**Looking through crystals of the NiAs type for a target volume per atom**

Here is how I searched the 10 crystals of the NiAs type for one with a volume per atom of 25.87 Å³, to within 0.60 Å³. Each volume per atom was calculated separately with PET-OMat-S in UPET. I started from the known mean atomic mass of each candidate, listed in the table below.

```
candidate	mean atomic mass (u)
CoP	45.0
CuRh	83.2
VSe	65.0
NiB	34.8
ScTe	86.3
GaN	41.9
AlAg	67.4
NiGe	65.7
PtTe	161.3
InSe	96.9
```

For crystals of the NiAs type, earlier results show the mean atomic mass and volume per atom mostly rise together: where the mean atomic mass is higher, the volume per atom is mostly larger as well. That guided the choice.

To begin with I took CoP, which gave 11.96 Å³. To bring the value up, the next candidate needed a higher mean atomic mass, so I took InSe (96.9 u), which gave 26.59 Å³. A straight line through the last two results puts the target at a mean atomic mass of about 94.3 u. Of the crystals left, ScTe comes nearest, at 86.3 u, and it gave 25.98 Å³. This time the result was 25.98 Å³ for ScTe, close enough to 25.87 Å³, and three runs had been enough.